Picking one of the crystals of space group R-3m by its density

We have 9 crystals of space group R-3m. We want one with a density of 17.333 g/cm³, give or take 0.400 g/cm³. Each candidate is calculated separately with PBE in CP2K.

Each candidate has a known mean atomic mass. The following table lists them.

| candidate | mean atomic mass (u) |
|---|---|
| Zr3Hf2Se10 | 95 |
| Al2Tl2SO3 | 68 |
| W2N | 127 |
| W2SiC | 102 |
| YAgS2 | 65 |
| SrZrN2 | 52 |
| Hf5C2N3 | 96 |
| Li4PdPtF12 | 31 |
| PtPbBr6 | 110 |

The mean atomic mass is a good guide here. For crystals of space group R-3m, earlier results show that a higher mean atomic mass mostly means a higher density. We choose candidates with this in mind.

First we calculate Li4PdPtF12. The result is 3.511 g/cm³. This result is too low. So we pick a crystal with a higher mean atomic mass. We choose PtPbBr6, whose mean atomic mass is 110 u. It gives 4.264 g/cm³. The target is higher than this. We move to a crystal with a higher mean atomic mass. That is W2N, at 127 u. The result is 17.396 g/cm³. That is a match. The crystal meets the target of 17.333 g/cm³, and the search ends after three runs.